Which biaxial strain in the (10-10) plane gives SiPbF6 (R-3) a strain normal to the plane of -0.956 %, within 0.100 %? Calculations with LDA, carried out in Quantum ESPRESSO 7.5, settle this. The accessible settings are limited to -1, -0.5, +0.5 and +1 %.

At -1 %, the first calculation gives 1.130 %. Because a crystal that is stretched in a plane usually gets thinner across it, the search can respond to a value that is too high in a definite way. It continues with -0.5 %. That run gives 0.518 %. Drawing a straight line through the two latest points places the target near +0.70 %. The run is made at +0.5 %, the nearest available setting, and gives -0.459 %. A linear estimate from the last two results points to about +1.01 %. The closest setting that can be used is +1 %. It yields -0.901 %. This result is within the tolerance. No further run is needed.